Adjusting the shear strain between [100] and [001] to obtain the required band gap in Si9Ge (Imm2)

This section determines, by PBEsol calculations in GPAW, the shear strain between [100] and [001] that brings the band gap of Si9Ge (Imm2) to 0.16 eV with a tolerance of 0.02 eV. The available runs are restricted to 0, +2.25, +4.5 and +6.75 %.

At +6.75 %, the starting point, the result is 0.00 eV. The first run was made at one end of the range of settings, and its value came out too low. Only settings on one side of it therefore remain, so +4.5 % was run next, giving 0.15 eV. This falls within tolerance, so the search is complete after two runs.